Runs with GFN1-xTB in tblite were used to locate the strain along [11-20] under uniaxial stress at which the density of Si4SnC5 (P3m1) equals 4.097 g/cm³ to within 0.007 g/cm³. Only 0, +1.5, +3 and +4.5 % are available as settings for the runs.

A first calculation at 0 % returns 4.146 g/cm³. So far the value is too high. The next setting follows from the fact that stretching a crystal usually lowers its density, which points to +3 %. Its result is 4.077 g/cm³. Linearly, the last two runs point to about +2.1 %. The nearest setting is +1.5 %, and the calculation there gives 4.111 g/cm³. There is no setting between +1.5 % and +3 %, and the target of 4.097 g/cm³ sits between their results without either being within the tolerance. The closest is +1.5 %, giving 4.111 g/cm³. A linear estimate for the target is about +2.1 %.